## Finding the biaxial strain in the (0001) plane at which NbWTeSe3 (P3m1) reaches a target density of states near the Fermi level

Goal: find the biaxial strain in the (0001) plane that gives NbWTeSe3 (P3m1) a density of states near the Fermi level of 0.910 states/eV per atom, to within 0.020 states/eV per atom. Method: PBE+D3(BJ) in the unnamed code. The setting is limited to a fixed set. It can take -3, -1.5, 0, +1.5 and +3 %, and nothing in between.

We start at 0 %. The result is 0.685 states/eV per atom. That is below the target. A single run cannot tell the direction, so we also try +3 %. It gives 0.557 states/eV per atom.

That step went the wrong way. A run on the other side, at -1.5 %, gives 0.810 states/eV per atom. Draw a straight line through the last two points. It hits the target near -3.3 %. The next run is at -3 % and gives 0.916 states/eV per atom. Close enough. The search stops after four runs.